**Screening crystals that contain gallium for a target Young's modulus**

Goal: find one of 15 crystals that contain gallium with a Young's modulus of 61.8 GPa, within 10.0 GPa. Candidates are calculated one by one with PBEsol in Quantum ESPRESSO. The table lists the formation energy of each candidate from earlier calculations.

| candidate | structure | formation energy (eV/atom) |
|---|---|---|
| Ga2In3As2P3 | Imm2 | -0.2408 |
| NbGaCo2 | P4/mmm | -0.2374 |
| Ga2InSb3 | Imm2 | -0.0992 |
| AlGaB2N4 | R3m | -0.8337 |
| MgScGaO4 | R3m | -2.7606 |
| Ga2CdSe4 | I-4 | -0.5858 |
| GaAu3 | Cu3Au type | -0.0639 |
| Al2GaAs2P | I-4m2 | -0.4323 |
| Al2GaN3 | Immm | -0.9909 |
| GaN | P4_2/mnm | -0.5533 |
| ZrGaAu | half-Heusler | -0.5912 |
| AlGa2PN2 | I-4m2 | -0.6366 |
| GaAlAs2 | I-42d | -0.3745 |
| Ga3SbAsP | Imm2 | -0.2344 |
| MgAlGaO4 | Imma | -2.6304 |

In earlier results for crystals that contain gallium, the formation energy and the Young's modulus mostly move in opposite directions. A higher formation energy points to a lower Young's modulus. This guides the search.

First candidate: MgScGaO4. Result: 179.1 GPa. Above the target, so we move to a higher formation energy. Al2GaN3 has -0.9909 eV/atom and gives 469.6 GPa. The result for Al2GaN3 does not follow the rule of thumb. So formation energy does not explain everything. The search continues. Being too high, the result points towards a higher formation energy, so GaAu3 is tried next. Its formation energy is -0.0639 eV/atom, and it yields 36.8 GPa. A straight line through the last two results points to a formation energy of about -0.1174 eV/atom. So Ga2InSb3, with -0.0992 eV/atom, is next. This gives 67.2 GPa. The search is complete. This is the crystal it was looking for.